The aim is to find the strain along [001] under uniaxial stress that brings the transverse strain of SiBr4 (P2_1/c) to -0.26 %, with a tolerance of 0.02 %. Runs were done with r2SCAN+D3(BJ) in VASP 6.6.1. It should be kept in mind that calculations are possible at -1.5, -0.75, +0.75 and +1.5 % and at no other settings.

The initial run was done at -1.5 % and yields 0.36 %. The value so far is too high. Since a crystal that is stretched in one direction usually shrinks across it, the next run uses -0.75 %, which gives 0.17 %. A linear estimate from the last two runs puts the target at about +0.95 %. The closest setting available, +0.75 %, was used and gives -0.18 %. The direction was correct but the step was too short. At +1.5 %, further along, -0.30 % is obtained. Neither +0.75 % nor +1.5 % gives a result within tolerance, although the target of -0.26 % lies between them and no setting exists in between. The nearer of the two is +1.5 %, at -0.30 %. Interpolating linearly, the target would be reached at about +1.25 %.